## Solution: tuning the lattice parameter c of Si3Ge3N8 (C2) through the share of Si replaced by Sn

I search for the share of Si replaced by Sn at which the lattice parameter c of Si3Ge3N8 (C2) comes to 7.32 Å, accepting a deviation of 0.03 Å. Each run is a PBE calculation in VASP. Runs are only possible at 0, 33.3, 66.7 and 100 %.

The first run, at 66.7 %, gives 7.10 Å. Since the result is too low and a single run shows no direction, I add a run at 33.3 %. It yields 6.90 Å. Wrong direction. I switch to the other side, at 100 %, and find 7.31 Å. That is close enough to the target of 7.32 Å, and I stop.